# Search over shear strain between [100] and [001] for a target mean nearest-neighbour distance of TiSnPb2O6 (Pmm2)

This section records a search for the shear strain between [100] and [001] at which the mean nearest-neighbour distance of TiSnPb2O6 (Pmm2) equals 2.0257 Å to within 0.0006 Å. All runs used PBEsol in VASP. Only the settings 0, +1.12, +2.25 and +3.38 % are open to calculation here.

I started at 0 %, which gives 2.0483 Å. At the extreme setting used first, the result was too high. I therefore turned to the remaining side and ran +2.25 %, which gives 2.0245 Å. Since the target falls between the results at 0 % and +2.25 %, the next run was at +1.12 %, between the two. The result is 2.0274 Å. The search ends here without a match. +1.12 % and +2.25 % are neighbours among the available settings, and 2.0257 Å lies between their results. Neither result is within the tolerance. Of the two, +2.25 % comes closest with 2.0245 Å. A linear interpolation places the target at about +1.8 %.